**Target density of ZnRh2O4 (spinel) and the corresponding biaxial strain in the (001) plane**

For ZnRh2O4 (spinel), the biaxial strain in the (001) plane that brings the density to 6.90 g/cm³ within 0.01 g/cm³ was sought through calculations with PBE in VASP. Results can be obtained at -2, -1, 0, +1 and +2 %, and at no other settings.

At −2 %, the first calculation yielded 7.09 g/cm³. Because stretching a crystal usually lowers its density, a value that is too high indicates on which side the next setting should lie. Accordingly, −1 % was tried, with a result of 7.02 g/cm³. By a linear estimate, the target is reached at about +0.7 %. The run at the nearest setting, +1 %, yielded 6.90 g/cm³. This result is within the tolerance, so the search was concluded.